### Screening films that contain aluminium for a wanted electron affinity

We are looking for a crystal among 11 films that contain aluminium with an electron affinity of 3.6 eV, give or take 0.1 eV. Each candidate is calculated in turn with LAK in VASP. Before these calculations, all structures were relaxed with PBE.

For each candidate, the band gap is already known from earlier calculations:

```
candidate	crystal structure	film	band gap (eV)
Al2InP3(010)	–	12 Å, P at the surface	1.72
AlB2N3(100)	Imm2	5.5 Å	3.18
Al3PN2(100)	Imm2	10.0 Å	2.40
Al2O3(10-11)	R-3c	4.0 Å	3.92
Al3As2P(010)	Imm2	12.0 Å	1.69
Al5B5Sb2As8(11-20)	–	9 Å, Sb at the surface	0.77
Al2GaAs2P(010)	Imm2	12.0 Å	1.72
Al2SbP(11-20)	R3m	16.6 Å	0.91
Al2SbAs(11-20)	R3m	4.2 Å	2.06
AlB3N4(11-20)	P3m1	6.8 Å	2.63
Sc3Al2N5(001)	–	11 Å, Al at the surface	0.86
```

Earlier results for films that contain aluminium show that those with a larger band gap mostly have a smaller electron affinity. We use that to pick the next candidate.

The first candidate is Al3As2P(010), and its electron affinity comes out as 4.1 eV. That is too high, so we pick a crystal with a larger band gap next: AlB3N4(11-20), whose band gap is 2.63 eV. It gives 2.9 eV. A straight line through the last two results puts the target at a band gap of about 2.08 eV. Of the candidates left, Al2SbAs(11-20) comes nearest (2.06 eV), and it gives 3.5 eV. So this crystal matches within the tolerance, and the search stops here.